Refractive index of BeTe (zinc blende) as a function of share of Te replaced by Se

The search determines the share of Te replaced by Se at which the refractive index of BeTe (zinc blende) reaches 2.48 to within 0.02, using PW91 calculations in VASP 6.6.1. Before these calculations, the structures were relaxed with PBEsol. The computed data cover only the settings 0, 25, 50, 75 and 100 %.

Run one, at 75 %, gives 2.54. As the value is too high and the trend unknown, a second run at 25 % yields 2.67. By a straight line through the two latest runs, the target lies at about 98 %, so 100 % is next, giving 2.45. Between the neighbouring settings 75 % and 100 %, the result passes 2.48, but neither setting comes within the tolerance. 100 % comes closest, with 2.45. A linear estimate puts the target at about 92 %.